A search among crystals of space group Imm2 for a chosen minimum direct gap

The question was which of 11 crystals of space group Imm2 had a minimum direct gap of 3.174 eV, within 0.100 eV. The minimum direct gap was calculated for one candidate at a time with optB88-vdW in CP2K 2026.2. The table below lists the volume per atom of the candidates, as obtained in earlier calculations.

| candidate | volume per atom (Å³) |
|---|---|
| YScAlN3 | 11.7 |
| WMo3Se8 | 21.5 |
| Ge3SnSe2S2 | 24.2 |
| GaIn2P3 | 24.7 |
| InB3N4 | 11.7 |
| P3N5 | 9.4 |
| Al5As4P | 23.0 |
| Mo2Te3S | 25.5 |
| AlB3N4 | 10.5 |
| Al2GaP3 | 20.9 |
| Si2Ge3Sn | 24.5 |

For crystals of space group Imm2, a larger volume per atom had mostly coincided with a smaller minimum direct gap in earlier results, so candidates were selected with this in mind. The first candidate was Al5As4P, whose minimum direct gap came out as 1.706 eV. To bring the value up, the search moved to a smaller volume per atom: YScAlN3, with 11.7 Å³, gave 1.214 eV. For YScAlN3 the result went the wrong way, which showed that the volume per atom alone did not determine the outcome. The search was nevertheless continued. Since the result was too low, the next candidate was chosen with a smaller volume per atom. This was P3N5 (9.4 Å³), which gave 3.192 eV. With this result the crystal being looked for had been found, after three runs.